**Density of ZnS (zinc blende) as a function of share of Zn replaced by Mg, and where it meets the target**

We want to know at which share of Zn replaced by Mg the density of ZnS (zinc blende) comes to 3.626 g/cm³, give or take 0.100 g/cm³. The calculations were done with PBEsol in VASP. I should say that runs are possible at 0, 25, 50, 75 and 100 % and at nothing in between.

Starting at 0 %, the result was 4.207 g/cm³.

The first run was at one end of the available settings, and its result came out too high. That leaves only the settings on one side, so the next run used 50 %, which gives 3.063 g/cm³.

A straight line through the last two runs reaches the target at about 25 %. The nearest setting available is 25 %, which gave 3.615 g/cm³.

That meets the target within the tolerance, so there was no need to go further. In all, the search used three runs.

I have collected all of these runs in the table below, kept in the order in which they were made.

| share replaced (%) | density (g/cm³) |
|---|---|
| 0 | 4.207 |
| 50 | 3.063 |
| 25 | 3.615 |